Which of 12 films with (11-20) faces had an ionisation energy of 6.86 eV, within 0.10 eV? To find out, we calculated the ionisation energy of one candidate at a time, using HSE06@PBE in GPAW. The structures used here came from an earlier relaxation with PBE. The band gap of each candidate was already known from earlier calculations. We listed these values in the table below.

```
candidate	crystal structure	film	band gap (eV)
ZnCdTeSe(11-20)	P3m1	8.7 Å	2.3
CaGaGeH(11-20)	P3m1	4.2 Å	1.0
Mg2SeS(11-20)	R3m	8.3 Å	3.8
Al2AsP(11-20)	P3m1	5.9 Å	1.8
BeTe(11-20)	wurtzite	8.0 Å	3.2
PbSb2O6(11-20)	P-31m	5.4 Å	3.9
InP(11-20)	wurtzite	4.2 Å	2.7
AlGa2AsP2(11-20)	P3m1	7.9 Å	1.9
GaBP2(11-20)	P3m1	3.5 Å	2.0
BaMgC2O6(11-20)	R-3m	10.2 Å	5.8
Ga2S3(11-20)	R-3c	9.3 Å	1.5
Ge2SnTeSe2(11-20)	P3m1	6.2 Å	1.0
```

Our choice was guided by earlier results for films with (11-20) faces. In those, a larger band gap had mostly come with a higher ionisation energy.

As the first candidate we took CaGaGeH(11-20). The result was 4.19 eV. The last value was too low, so we looked for a larger band gap. With 3.9 eV, PbSb2O6(11-20) fit, and it gave 8.05 eV. A straight line through the last two results gave about 3.0 eV for the band gap we needed. The closest candidate still available was BeTe(11-20), at 3.2 eV, and it gave 5.95 eV. The last two results defined a straight line, which met the target at a band gap of about 3.5 eV. We chose Mg2SeS(11-20) (3.8 eV) as the closest match and obtained 6.93 eV. This crystal met the target of 6.86 eV within the tolerance, so we stopped.